The question in this section is which of 12 crystals of three elements has an effective electron mass of 0.08 mₑ, to within 0.01 mₑ. The effective electron mass was calculated one candidate at a time with PBEsol+D3(BJ) in GPAW 26.7.0. All structures had first been relaxed with PBE, and these relaxed structures were then used for the calculations.

Values of the minimum direct gap from earlier calculations are available for all the candidates and are listed in the table.

| candidate | structure | minimum direct gap (eV) |
|---|---|---|
| KTlF4 | I4/mcm | 2.428 |
| Cs6I4O | R-3c | 1.852 |
| SrMg2P2 | P-3m1 | 2.078 |
| Na2ZnO2 | Ibam | 1.351 |
| Na4BrCl3 | I4/mmm | 4.521 |
| Ag2ICl | R-3m | 0.470 |
| SrMgCl4 | Cmc2_1 | 4.716 |
| Ga5InP6 | Cm | 1.018 |
| SrMg2Sb2 | P-3m1 | 1.503 |
| LiCuCl2 | P3m1 | 0.973 |
| SrMg2As2 | P-3m1 | 1.391 |
| Al2SbAs | R3m | 0.324 |

Earlier results for crystals of three elements show that those with a larger minimum direct gap mostly have a larger effective electron mass, and this was used to guide the choice of candidates.

For the first candidate, SrMgCl4, the effective electron mass is 0.37 mₑ.

Since the result is too high, I moved to Cs6I4O, whose minimum direct gap is smaller at 1.852 eV, and this gives 0.35 mₑ.

As this is too high, a crystal with a smaller minimum direct gap was needed, and Ag2ICl, at 0.470 eV, gives 0.18 mₑ.

The value is above the target, so the next candidate has a smaller minimum direct gap. This is Al2SbAs (0.324 eV), which gives 0.08 mₑ.

Since this is within the tolerance, the search ended here with the crystal that was being looked for, having needed four runs.